Using PBEsol in GPAW 26.7.0, we look for the share of As replaced by Bi that brings the mean nearest-neighbour distance of LiMgAs (half-Heusler) to 2.760 Å, within 0.010 Å. Only the settings 0, 25, 50, 75 and 100 % are available for runs.

We start at 100 %, which gives 2.925 Å. The first setting tried sits at the edge of the range, and the result was too high. Only settings on one side are left to try. 75 % comes next and yields 2.795 Å. The last step went the right way but not far enough, so the next run is at 25 %, further on. It gives 2.713 Å. A linear estimate from the last two runs gives about 54 %. The nearest setting we can use is 50 %, and it yields 2.754 Å. That is within the tolerance, and the search is complete.